Which of 9 oxygen interstitials in crystals that contain lead has a defect formation energy of 1.320 eV, within 0.090 eV? To answer this, the defect formation energy of one candidate after another is calculated with PBEsol in VASP 6.6.1. Earlier calculations provide the maximum shift of a host atom for every candidate. These values are collected in the following table.

```
candidate,crystal structure,defect,max. shift of a host atom (Å)
TiNbPb2O6,P4/mmm,"O interstitial, cell of 31 atoms",1.1
BaTi2PbO6,Pmm2,"O interstitial, cell of 31 atoms",0.5
Pb3SeS2,P-3m1,"O interstitial, cell of 37 atoms",0.5
CdPbSeS,R3m,"O interstitial, cell of 29 atoms",0.6
Pb2TeS,R-3m,"O interstitial, cell of 29 atoms",0.7
Zr3PbO4F6,Fm-3m,"O interstitial, cell of 29 atoms",0.2
Pt3Pb,Cu3Au type,"O interstitial, cell of 33 atoms",0.3
PbTe,rock salt,"O interstitial, cell of 33 atoms",0.7
PbS,rock salt,"O interstitial, cell of 33 atoms",0.5
```

The search is guided by a trend seen in earlier results for oxygen interstitials in crystals that contain lead, where a larger maximum shift of a host atom mostly comes with a lower defect formation energy. The first candidate is the O interstitial in PbS, and its defect formation energy comes out as -0.338 eV. To raise the value toward the target, we move to a smaller maximum shift of a host atom with the O interstitial in Zr3PbO4F6, whose maximum shift of a host atom is 0.2 Å. Its result is 3.159 eV. As the result exceeds the target, we turn to a crystal with a larger maximum shift of a host atom, namely the O interstitial in Pt3Pb (0.3 Å), which yields 1.341 eV. This is the crystal the search was looking for, so no further candidates need to be checked.